### Finding the biaxial strain in the (001) plane that gives Y2C2N4O (C2/c) a chosen density

This section searches for the biaxial strain in the (001) plane that brings the density of Y2C2N4O (C2/c) to 4.14 g/cm³, to within 0.01 g/cm³, using PBE calculations in VASP. Runs are possible at -0.5, 0, +0.5 and +1 %, and not at any setting in between.

A first run is made at 0 %. It gives 4.20 g/cm³.
It is known that stretching a crystal usually lowers its density. As the value obtained so far is too high, the search moves to +1 %, and the result there is 4.14 g/cm³.
This is within the tolerance of the target, so the search ends after two runs.